# MgGeO3 (R32): adjusting pressure to reach a given volume per atom

Target: a volume per atom of 10.126 Å³ for MgGeO3 (R32), to within 0.020 Å³, by varying the pressure. Calculations were done with PBE in CP2K. Calculations can only be run at the following settings: 0, 2, 4 and 8 GPa.

Starting at 4 GPa, we obtain 10.003 Å³.

The value so far is too low. Since pressure lowers the volume per atom, the next run uses 2 GPa, which gives 10.119 Å³.

This is close enough to 10.126 Å³, and the search ends after two runs.